The target is a density of 8.376 g/cm³ for AlRh (CsCl type), to within 0.030 g/cm³. Runs with PET-MAD-S 1.6 in UPET at different values of the pressure are used to locate it. Only the settings 0, 5, 10 and 15 GPa were available for the runs.

At 0 GPa, the starting point, the result is 8.144 g/cm³. Because pressure raises the density, a result that is too low tells us which side of the range to try next. We therefore choose 10 GPa and obtain 8.577 g/cm³.

Based on a linear estimate through the last two runs, the target should lie at about 5.4 GPa. At 5 GPa, the nearest available setting, the result is 8.370 g/cm³. Since this matches the target of 8.376 g/cm³ within the tolerance, no further runs are needed.